At which share of Te replaced by S does the volume per atom of WMoTe4 (P-6m2) come to 26.4 Å³, within 0.4 Å³? I used rVV10 calculations in the unnamed code to find out. My runs can be set up at 0, 25, 50, 75 and 100 % and nowhere else.

I started at 100 %, which gives 18.6 Å³. The first run was at an extreme setting and gave a value that was too low. Only settings on one side of it remain, so I continued with 50 %, which gives 22.1 Å³. Since the step went the right way but stopped short, I continued to 0 %, which gives 26.6 Å³. I accepted this value, since it lies within the tolerance, and made no further runs. An interpolation between the runs gives about 2.2 % for exactly 26.4 Å³.